## Pressure and the volume per atom of Cs2SnPbI6 (P4/m)

This section asks one question. What pressure gives Cs2SnPbI6 (P4/m) a volume per atom of 36.9 Å³, within 0.4 Å³? Runs with LDA in VASP settle it. The calculations can be done at 0, 2, 4 and 6 GPa only.

First, a run at 0 GPa. It gives 44.1 Å³. A value that is too high calls for a change of setting. Since pressure lowers the volume per atom, the change went toward 2 GPa. This gave 40.7 Å³. A straight line through the last two runs reaches the target at about 4.2 GPa. The nearest available setting is 4 GPa. It gives 38.3 Å³. The last two runs suggest, on a straight line, about 5.2 GPa. So the next run is at 6 GPa, the nearest setting. It gives 36.6 Å³. This is close enough to the target of 36.9 Å³. The search stops here.